Adjusting the biaxial strain in the (0001) plane to bring SnS2 (CdI2 type) to a target band gap

The task is to find the biaxial strain in the (0001) plane for which the band gap of SnS2 (CdI2 type) equals 0.90 eV, allowing 0.01 eV. Runs are done with LDA (VWN) in FLEUR. Geometries: taken from a prior relaxation with PBE+D3(BJ). Possible settings for the runs: -1, -0.5, 0, +0.5 and +1 % only.

Run 1, at +0.5 %, gives 0.95 eV. That is above the target. With only one point the direction is unclear, so a second run at 0 %, giving 1.00 eV. The last two runs, joined by a straight line, meet the target at roughly +1.00 %. Using +1 %, the nearest available, gives 0.90 eV. That meets the target of 0.90 eV within tolerance. No further runs needed.